Target: a band gap of 0.81 eV for GeSn2N4 (Pm), within 0.01 eV. Calculations with PBE in CP2K search over pressure. The structures used here were relaxed with PBEsol in advance. Only the settings 0, 2, 4 and 6 GPa are available for runs.

A first calculation at 2 GPa yields 0.72 eV. One run cannot tell which way raises the value. A run at 4 GPa gives 0.77 eV. The last two runs, joined by a straight line, point to about 5.6 GPa. 6 GPa is the closest available and gives 0.81 eV. The result lies within tolerance, and the search is complete after three runs.